**Finding the shear strain between [1-100] and [0001] that gives In6WO12 (R-3) a desired minimum direct gap**

At which shear strain between [1-100] and [0001] does the minimum direct gap of In6WO12 (R-3) come to 2.033 eV, within a tolerance of 0.004 eV? To answer this, a series of PBEsol calculations was run in GPAW 26.7.0. Before these calculations were carried out, the crystal structures had been relaxed with a different method, r2SCAN. Calculations are available only at 0, +1.8, +3.6 and +5.4 %, so the answer can be given only in terms of these settings.

At 0 %, the initial run produces 2.049 eV. With the first run at one end of the range producing a value that was too high, only settings lying on one side were left to examine. Of these, +1.8 % came next, and the result was 2.033 eV. Since this agrees with the target of 2.033 eV within the tolerance, no further runs are needed.